We looked for the biaxial strain in the (0001) plane at which the band gap of SiGe3O8 (R-3) comes to 3.59 eV, allowing a tolerance of 0.03 eV. Each run used GLLB-SC in GPAW. Structures were relaxed with PBEsol first, and the properties were then calculated on those fixed structures with a different method. Calculations are available only at the following settings: -2.4, -1.2, 0, +1.2 and +2.4 %.

At 0 %, the starting point, the result is 3.49 eV. This falls short of the target, but a single run cannot tell which way to go. A second run at -2.4 % gives 3.84 eV. A straight-line estimate through the last two runs lands at about -0.7 %. Since -1.2 % is the nearest available setting, that was run next, giving 3.66 eV. Neither -1.2 % nor 0 % gives a result within the tolerance, although these two neighbours enclose the target of 3.59 eV. A straight line between their results reaches the target near -0.7 %. The best available setting is -1.2 %, which gives 3.66 eV.